### Selection of crystals that contain tin by minimum direct gap

The objective is to find, among 9 crystals that contain tin, a crystal whose minimum direct gap is 0.833 eV within 0.080 eV. Each candidate is calculated separately with vdW-DF in SIESTA 5.4.2. The following table summarises the mean nearest-neighbour distance of the candidates, taken from earlier calculations.

```
candidate                  mean nearest-neighbour distance (Å)
Ba2SrTi2SnO9 (Cmmm)                                       2.18
HfSnO4 (Cmmm)                                             2.12
SrHf2SnO6 (Amm2)                                          2.15
Hf2SnPbO6 (Amm2)                                          2.12
Ba2SnO4 (I4/mmm)                                          2.29
CaHf2SnO6 (Amm2)                                          2.10
SnSiO4 (C2)                                               1.80
CaSnO3 (cubic perovskite)                                 2.24
Rb2SnBr6 (Fm-3m)                                          2.95
```

Earlier results for crystals that contain tin show that those with a larger mean nearest-neighbour distance mostly have a smaller minimum direct gap. This guides the choice of the next candidate.

For SnSiO4, the first candidate, the calculated minimum direct gap is 2.376 eV.

Since the result exceeds the target, the next candidate should have a larger mean nearest-neighbour distance. This is CaSnO3 (2.24 Å), which gives 1.477 eV.

With the result too high, a candidate with a larger mean nearest-neighbour distance is selected, namely Ba2SnO4 at 2.29 Å. It yields 2.233 eV.

Contrary to the rule of thumb, the result for Ba2SnO4 is further from the target than before. This shows that the mean nearest-neighbour distance is not all that matters, and the search goes on. With the result too high, a candidate with a larger mean nearest-neighbour distance is selected, namely Rb2SnBr6 at 2.95 Å. It yields 0.799 eV.

The search concludes with Rb2SnBr6, whose value of 0.799 eV is within tolerance of the target of 0.833 eV.